Search over biaxial strain in the (100) plane for a set minimum direct gap of BiSbTe2Se (C2/m)

The question is which biaxial strain in the (100) plane brings the minimum direct gap of BiSbTe2Se (C2/m) to 0.23 eV, within 0.01 eV. Calculations with r2SCAN+D3(BJ) in GPAW 26.7.0 answer it. Runs are possible only at -0.8, 0, +0.8 and +1.6 %.

The first run, at 0 %, gives 0.30 eV. That is too high. The direction is not yet clear, so a second run follows at +0.8 %. It gives 0.23 eV. This is within the tolerance. The search ends.